The goal is to find the biaxial strain in its plane that brings the band gap of MoS2 (single layer) to 1.256 eV, with a tolerance of 0.040 eV. Each run is an LDA calculation in CP2K 2026.2. In this exercise, calculations are limited to 0, +1.2, +2.4 and +3.6 %.

Our first run is at 0 %. The result is 1.880 eV.

Our first run sat at the end of the range of settings, and its value came out too high. Only settings on one side remain, so we try +2.4 % next, which gives 1.278 eV. The result is within the tolerance, and the search is finished after two runs.